Matching a required defect formation energy within carbon interstitials

Which of 13 carbon interstitials has a defect formation energy of 3.10 eV, within 0.30 eV? The defect formation energy is calculated with PBEsol in Quantum ESPRESSO 7.5, one candidate at a time. The maximum shift of a host atom of each candidate is known from earlier calculations and is listed in the following table.

```
candidate,crystal structure,defect,max. shift of a host atom (Å)
Zr2TiN3,P2/m,"C interstitial, cell of 25 atoms",0.747
Nb,bcc,"C interstitial, cell of 33 atoms",0.421
Al2Cu,antifluorite,"C interstitial, cell of 25 atoms",0.358
Ti2C,Fd-3m,"C interstitial, cell of 25 atoms",0.063
MoB2,P6/mmm,"C interstitial, cell of 25 atoms",0.429
TiN,rock salt,"C interstitial, cell of 33 atoms",1.286
Ir,fcc,"C interstitial, cell of 28 atoms",0.108
Zr3CN,R-3,"C interstitial, cell of 31 atoms",0.129
Zn7Mo,Fm-3m,"C interstitial, cell of 33 atoms",0.192
MnNi3,Cu3Au type,"C interstitial, cell of 33 atoms",0.081
Sn,I4/mmm,"C interstitial, cell of 33 atoms",0.262
VSiC2,P3m1,"C interstitial, cell of 33 atoms",0.428
Co,fcc,"C interstitial, cell of 28 atoms",0.094
```

The choice is guided by earlier results for carbon interstitials, in which the defect formation energy is mostly higher where the maximum shift of a host atom is larger.

The first crystal calculated is the C interstitial in Ti2C, with a defect formation energy of -1.95 eV. Too low a value calls for a larger maximum shift of a host atom, and the C interstitial in Zr2TiN3, with 0.747 Å, is calculated next, yielding 3.72 eV. Since the result is too high, a smaller maximum shift of a host atom is required. The candidate the C interstitial in MoB2 (0.429 Å) gives 4.85 eV. The result for the C interstitial in MoB2 moved away from the target, contrary to the rule of thumb, so the maximum shift of a host atom is evidently not the only factor. The search is continued. As the value lies above the target, the C interstitial in Zn7Mo is selected, having a smaller maximum shift of a host atom of 0.192 Å. It gives 1.80 eV. A straight line through the last two results puts the target at a maximum shift of a host atom of about 0.293 Å. Of the candidates left, the C interstitial in Sn comes nearest, at 0.262 Å. It gives 2.52 eV. The value falls short of the target. Next, the C interstitial in Al2Cu is chosen for its larger maximum shift of a host atom (0.358 Å), and 2.92 eV is obtained. The target, 3.10 eV, is met by this crystal, which is therefore the one sought.